Pb2SeS (single layer): adjusting biaxial strain in its plane to obtain a required ionisation energy

At which biaxial strain in its plane does the ionisation energy of Pb2SeS (single layer) reach 4.510 eV, within 0.010 eV? This is determined here through PBEsol calculations in PySCF 2.15.1. Prior to these calculations, all structures were relaxed using LDA. The runs were restricted to 0, +0.5, +1 and +2 %, and no other settings can be evaluated.

The first run, at 0 %, gives 4.290 eV. An extreme setting was used for the first run, and the resulting value fell short of the target. The remaining settings all lie on one side of it. Of these, +1 % came next and gave 4.405 eV. From the last two runs, a linear estimate puts the target at approximately +1.91 %. The nearest setting that can be used is +2 %, which gives 4.514 eV. With this result inside the tolerance, the search stops.

All runs are summarised in the following table in chronological order.

| strain (%) | ionisation energy (eV) |
|---|---|
| 0 | 4.290 |
| 1 | 4.405 |
| 2 | 4.514 |